The aim is to find the pressure that gives Ni (I4/mmm) a mean nearest-neighbour distance of 2.3482 Å, to within 0.0010 Å. Runs with LDA in Quantum ESPRESSO 7.5 settle the question. Runs are available only at the following settings: 0, 2, 4 and 8 GPa.

The search starts at 0 GPa, which gives 2.3724 Å. So far the result is too high. It is known that pressure usually brings the atoms closer together, which points the search toward 2 GPa. That run gives 2.3660 Å. From a straight line through the two latest results, the target should be reached at roughly 7.6 GPa. At 8 GPa, the nearest setting available, the result is 2.3479 Å. That falls within the tolerance, which completes the search in three runs.

All runs from this section are collected below, in the order in which they were made.

| pressure (GPa) | mean nearest-neighbour distance (Å) |
|---|---|
| 0 | 2.3724 |
| 2 | 2.3660 |
| 8 | 2.3479 |